The question is which of 11 crystals that contain germanium has a density of 4.627 g/cm³, within 0.200 g/cm³. The density is calculated with LDA in the unnamed plane-wave code, one candidate at a time. The following table lists the candidates with their previously known mean atomic masses.

| candidate | mean atomic mass (u) |
|---|---|
| PdPt7Si4Ge4 (Cm) | 117.2 |
| Si2GeC (P6_3mc) | 35.2 |
| CoNiGe2 (Pmc2_1) | 65.7 |
| Si4GeC3 (P-43m) | 27.6 |
| Si3Ge4Sn (P3m1) | 61.7 |
| Si2GeSn (P-6m2) | 61.9 |
| MnNiGe (P6_3/mmc) | 62.1 |
| Si11Ge (R3) | 31.8 |
| Ge2Te (Cmcm) | 91.0 |
| La4Mn7CoGe4 (R3m) | 80.6 |
| ZrSiGe2O8 (Imm2) | 32.7 |

In earlier results for crystals that contain germanium, the mean atomic mass and the density mostly rise together, and this relation guided which candidate came next.

1. The first candidate is Si4GeC3, whose density comes out as 3.720 g/cm³.
2. This is too low, so a crystal with a higher mean atomic mass is taken next: Si2GeC, with a mean atomic mass of 35.2 u. It gives 3.970 g/cm³.
3. A linear estimate from the two latest results places the target near a mean atomic mass of 55.2 u. The nearest remaining crystal is Si3Ge4Sn (61.7 u), which yields 4.576 g/cm³.

Its result meets the target of 4.627 g/cm³ within the tolerance, which identifies it as the crystal sought.